# Search among crystals that contain cadmium for a given bulk modulus

The task is to find, among 11 crystals that contain cadmium, one with a bulk modulus of 119.13 GPa within 4.00 GPa. Candidates are calculated one by one with MACE-MPA-0 in MACE. The formation energy of each candidate is known from earlier calculations and is listed below.

\begin{tabular}{lrr}
\hline
candidate & structure & formation energy (eV/atom) \\
\hline
Mn2GaCdNi4 & R-3m & -0.1415 \\
Zn2CdTe3 & Imm2 & -0.4898 \\
Ti3Cd2O8 & R-3m & -2.5172 \\
Mg2Zn3CdTe6 & P3m1 & -0.6181 \\
CaTiCd4Sb4 & P2/m & -0.2052 \\
Nb2Cd3Bi4 & P-43m & 0.3694 \\
Ti2ZnCdO6 & R3 & -2.4715 \\
MgZnCdO3 & Imm2 & -1.8069 \\
Mg3Cd3SeS5 & P31m & -1.0157 \\
Cd4HgS5 & R3m & -0.5435 \\
MgZn3Cd2O6 & P31m & -1.6052 \\
\hline
\end{tabular}

Among crystals that contain cadmium, a higher formation energy has mostly gone with a lower bulk modulus in earlier results, and the search uses this as a guide.

The search starts with Mg2Zn3CdTe6, which gives 39.82 GPa.

This is too low, so the next candidate has a lower formation energy: Ti2ZnCdO6, at −2.4715 eV/atom. It gives 157.01 GPa.

A linear estimate from the last two results points to a formation energy of about −1.8724 eV/atom. The closest remaining candidate is MgZnCdO3, at −1.8069 eV/atom, which gives 104.88 GPa.

After three runs, no crystal has been found. The results and the guiding rule place the formation energy of the wanted crystal between −2.4715 eV/atom and −1.8069 eV/atom. None of the remaining candidates has a formation energy in this interval. The nearest value, 104.88 GPa, belongs to MgZnCdO3.